Target: a maximum zone-centre phonon frequency without LO shift of 754.19 cm⁻¹ for ZrO2 (P2_1/c), within 0.40 cm⁻¹. To get there, the strain along [001] under uniaxial stress is changed and each run is calculated in VASP 6.6.1 with LDA. Calculations are limited to -2, -1, 0, +1 and +2 %.

First run at +2 %: 755.26 cm⁻¹. Too high on the first run, which already used an extreme setting. The remaining choices all lie on one side. Trying +1 %: 754.32 cm⁻¹. This meets the target of 754.19 cm⁻¹. Search ends.